The task: find, among 13 crystals that contain carbon, a crystal whose elastic constant C44 comes within 3.0 GPa of 99.5 GPa. SevenNet computes one candidate after the other with SevenNet-0. The table below shows the volume per atom of every candidate, taken from earlier calculations.

| candidate | volume per atom (Å³) |
|---|---|
| HfTiAsC (P4/mmm) | 15.50 |
| Nb2CN (P4/mmm) | 11.19 |
| La6InHgC2 (P4/mmm) | 28.67 |
| HfTiC2 (R3m) | 14.64 |
| Nb6PC5 (P-31m) | 12.31 |
| Ta6CN2 (P312) | 13.73 |
| TaNbSiC (R3m) | 14.24 |
| Ta3NbCr2C6 (P3) | 11.35 |
| Ti4C3N (Pm-3m) | 10.01 |
| Zr2CO (R-3m) | 12.75 |
| Zr2HfCN2 (I4mm) | 12.37 |
| ScGaCuC2 (P-4m2) | 13.37 |
| AlIn3C2O2 (P3m1) | 15.78 |

The search draws on a trend in earlier results for crystals that contain carbon. Those with a larger volume per atom mostly show a lower elastic constant C44.

The search starts with Ti4C3N. Its elastic constant C44 is 138.9 GPa.

That is too high, so we pick a crystal with a larger volume per atom: AlIn3C2O2, with 15.78 Å³. It gives 36.5 GPa.

A straight line through the last two results puts the target at a volume per atom of about 12.23 Å³. Of the remaining candidates, Nb6PC5 comes nearest with 12.31 Å³, and it gives 68.5 GPa.

Too low. We turn to Nb2CN, whose volume per atom is smaller at 11.19 Å³, and obtain 74.9 GPa.

After four runs, the search ends without a match. The results so far and the rule that guides the search put the volume per atom of the wanted crystal between 10.01 Å³ and 11.19 Å³, yet none of the untried candidates falls in that range. The closest result belongs to Nb2CN, at 74.9 GPa.